Which of 13 crystals with the cubic Laves structure has a maximum zone-centre phonon frequency without LO shift of 390.3 cm⁻¹, within 10.0 cm⁻¹? The maximum zone-centre phonon frequency without LO shift is calculated with SevenNet-0 in SevenNet 0.13.0 for one candidate at a time.

Earlier calculations provide the mean nearest-neighbour distance for all candidates. These values are collected below.

| candidate | mean nearest-neighbour distance (Å) |
|---|---|
| KPb2 | 3.594 |
| MgAu2 | 2.914 |
| ZrFe2 | 2.636 |
| KP2 | 2.885 |
| MgZn2 | 2.766 |
| MgRu2 | 2.725 |
| Co2Mo | 2.486 |
| ThNi2 | 2.734 |
| MgCu2 | 2.626 |
| TaFe2 | 2.537 |
| TaCo2 | 2.517 |
| Li2Mg | 2.914 |
| KSn2 | 3.447 |

Among crystals with the cubic Laves structure, a larger mean nearest-neighbour distance mostly goes with a smaller value of maximum zone-centre phonon frequency without LO shift, according to earlier results. The search makes use of this.

First, MgCu2 is calculated, giving a maximum zone-centre phonon frequency without LO shift of 285.3 cm⁻¹.

To raise the value, the next candidate is Co2Mo, with a smaller mean nearest-neighbour distance of 2.486 Å. Its result is 396.5 cm⁻¹.

This crystal fulfils the condition, which concludes the search.